For La2In8Ir (P4/mmm), the question is which biaxial strain in the (001) plane gives a density of 8.208 g/cm³ within 0.020 g/cm³. Each run is an r2SCAN calculation in GPAW. Calculations are available only at 0, +1.2, +2.4 and +3.6 %.

At 0 %, the starting point, the result is 8.339 g/cm³. The value so far is too high. Since stretching a crystal usually lowers its density, the next run uses +2.4 %, which gives 8.093 g/cm³.

A straight line through the last two runs reaches the target at about +1.3 %. The nearest available setting, +1.2 %, gives 8.211 g/cm³. This satisfies the tolerance. No more settings are tried.